Which of 13 crystals of three elements has a minimum direct gap of 3.6 eV, within 0.1 eV? To find out, the minimum direct gap was calculated for one candidate after another with PW91 in GPAW. Before these calculations, the structures were relaxed using a different method, PBE.

The mean atomic mass was already available for all the candidates and is listed below.

```
candidate,mean atomic mass (u)
SrIBr (P4/nmm),98.1
CdPbS2 (P3m1),95.9
SiGeO4 (Cmmm),27.5
HfSnS4 (Pc),70.9
TiSiO4 (C2),23.3
Si3GeO8 (Cmmm),23.7
YNiBi (half-Heusler),118.9
Si3Ge3N8 (R3),29.6
GeSnO4 (Cc),42.6
ZrSi2O6 (C222),27.0
Pb2TeS (C2/m),143.5
TiSiO4 (C222_1),23.3
SnSiO4 (C2),35.1
```

Earlier results for crystals of three elements show that those with a higher mean atomic mass mostly have a smaller minimum direct gap, and this was used to guide the choice of candidates.

The search started with SiGeO4, giving a minimum direct gap of 2.7 eV. The result falls short of the target, so TiSiO4 (C2) was chosen for its lower mean atomic mass (23.3 u). It gives 3.6 eV. This lies close enough to the target of 3.6 eV, so the search ended with this crystal after two runs.